# Target Debye temperature within crystals that contain boron

Using PET-OMAD-S in UPET, candidates from 9 crystals that contain boron are calculated in turn to find a Debye temperature of 338.57 K, within 20.00 K.

Earlier calculations give the mean nearest-neighbour distance of every candidate:

| candidate | mean nearest-neighbour distance (Å) |
|---|---|
| Hf2BC (R-3m) | 2.33 |
| GaBN2 (R3m) | 1.65 |
| Ta2Nb2BC (P-3m1) | 2.21 |
| B3AsPN (P3m1) | 1.80 |
| VMo2B6 (R-3m) | 1.93 |
| InBAs2 (R3m) | 2.23 |
| B5As2P3 (R3m) | 1.97 |
| GaBN2 (P-4m2) | 1.70 |
| B4SbAs2P (Pmm2) | 2.03 |

In crystals that contain boron, mean nearest-neighbour distance is a useful guide, since earlier results mostly pair a larger mean nearest-neighbour distance with a lower Debye temperature. The search begins with B3AsPN, whose Debye temperature is 793.76 K. The value lies above the target. A larger mean nearest-neighbour distance is called for, and InBAs2, at 2.23 Å, gives 291.55 K. The last two results give a linear estimate of about 2.19 Å for the mean nearest-neighbour distance. Among the remaining crystals Ta2Nb2BC is closest, at 2.21 Å. It gives 370.22 K. Nothing found after three runs. Going by the results and the search rule, the mean nearest-neighbour distance sought lies between 2.21 Å and 2.23 Å. No remaining candidate sits in that interval. The nearest result was that of Ta2Nb2BC, 370.22 K.